We look for the strain along [0001] under uniaxial stress at which the mean nearest-neighbour distance of MgZnSe2 (P-6m2) equals 2.498 Å, allowing a tolerance of 0.001 Å. The answer comes from calculations with LDA in SIESTA. The data set covers the settings 0, +1, +2 and +3 % and no others.

A first calculation at 0 % yields 2.514 Å. The search began at one boundary of the settings, where the value proved too high. Moving to the only side left, it tries +2 % and finds 2.503 Å.

From the last two runs, a linear estimate places the target at roughly +2.9 %. The next run is at +3 %, the closest available setting, and yields 2.498 Å. This is close enough to 2.498 Å to stop, after three runs in total.